**Which share of Au replaced by Ag brings TiAu (P4/nmm) to the wanted lattice parameter c**

To find the share of Au replaced by Ag at which the lattice parameter c of TiAu (P4/nmm) comes to 6.2717 Å (within 0.0060 Å), I did a series of HSE06 calculations with the unnamed plane-wave code. For the setting itself, the options are limited to 0, 6.25, 12.5 and 25 %.

The run at 12.5 % came first, with 6.2128 Å.
The value was below the target, so I added a run at 25 % to see the direction. That gave 6.2717 Å.
With that, the target of 6.2717 Å is met within the tolerance, and the search is done.